The target is a mean nearest-neighbour distance of 2.322 Å for Ni2PdPtSi4 (Pm), with a tolerance of 0.001 Å. We vary the biaxial strain in the (100) plane and calculate each setting with CHGNet 0.3.0 in the chgnet package. For this question the available settings are -2, -1, 0, +1 and +2 %. Intermediate values cannot be run.

We start at +1 % and obtain 2.329 Å.

The result so far is too high, and stretching a crystal usually moves its atoms apart. On that basis the search continues with 0 %, which returns 2.328 Å.

We need to go further in the same direction, and −1 % gives 2.322 Å.

This meets the target of 2.322 Å within the tolerance, so no further runs are needed.